Among 13 crystals of space group P4/mmm that contain platinum, we want one whose maximum zone-centre phonon frequency without LO shift is 422.09 cm⁻¹, within 8.00 cm⁻¹. The maximum zone-centre phonon frequency without LO shift comes from r2SCAN calculations in VASP, one crystal at a time.

Earlier calculations give the mean nearest-neighbour distance of each candidate. The table lists them.

```
candidate	mean nearest-neighbour distance (Å)
TiAlPt2	2.66
Al4CoPt	2.48
K2PtCl4	2.58
CuAgPt2	2.73
K2PtBr4	2.73
Rb2PtCl4	2.62
CoPtSi4	2.34
Al2PtRh	2.61
Al2Pt	2.57
Cs2PtCl4	2.67
InCuPt2	2.77
AlCuPt2	2.64
PtRu	2.71
```

Which candidate comes next? For crystals of space group P4/mmm that contain platinum, earlier results help. A larger mean nearest-neighbour distance there mostly means a lower maximum zone-centre phonon frequency without LO shift.

The search begins with Al2Pt, which gives 335.80 cm⁻¹. The result is too low, so we go to a smaller mean nearest-neighbour distance. The next candidate is Al4CoPt (mean nearest-neighbour distance 2.48 Å). We get 417.05 cm⁻¹. This matches the target of 422.09 cm⁻¹. The search ends here.